Crystals that contain oxygen screened for a target elastic constant C44

Which of 9 crystals that contain oxygen has an elastic constant C44 of 143.5 GPa, within 5.0 GPa? The elastic constant C44 is calculated for one candidate at a time, with AM05+U in VASP 6.6.1. The table below lists the volume per atom of every candidate, taken from earlier calculations.

```
candidate         structure  volume per atom (Å³)
ScGaCu2O4             P-3m1                11.805
SiO2               P4_2/mnm                 7.866
CaTiO3     cubic perovskite                11.601
TiO2               P4_2/mnm                10.789
SnO2               P4_2/mnm                12.245
SrTiO3     cubic perovskite                12.066
Sr3NiO4               Pm-3m                15.376
ZrO2               P4_2/mnm                12.758
GaInCu2O4             P-3m1                12.316
```

Since earlier results for crystals that contain oxygen show that a larger volume per atom mostly comes with a lower elastic constant C44, the candidates are chosen with this in mind.

We begin with GaInCu2O4, which gives 19.6 GPa. Too low. We move to a smaller volume per atom and take SiO2, whose volume per atom is 7.866 Å³. The result is 242.3 GPa. Since the value lies above the target, TiO2 follows, with its larger volume per atom of 10.789 Å³. It yields 114.7 GPa. The search is therefore concluded without a crystal that meets the target of 143.5 GPa. On the evidence collected and by the search rule, the volume per atom of the wanted crystal should lie between 7.866 Å³ and 10.789 Å³. No candidate that has not yet been computed lies in this range. Of the crystals examined, TiO2 came closest, with 114.7 GPa.